For Ga4TeSeS2 (P3m1), which biaxial strain in the (0001) plane brings the volume per atom to 23.16 Å³, within 0.05 Å³? We calculate it with PET-MAD-S 1.6+D3(BJ), using UPET 0.3.1. Any run has to use one of -3, -2, -1 and 0 %. Settings in between are not available.

At 0 % the result is 24.23 Å³. The value so far is too high. Since stretching a crystal usually gives it more volume, the next setting to try is -1 %, and it gives 23.88 Å³. A straight line through the last two runs reaches the target at about -3.1 %. The nearest available setting is -3 %, and it gives 23.14 Å³. The result matches 23.16 Å³ within the tolerance, which ends the search after three runs.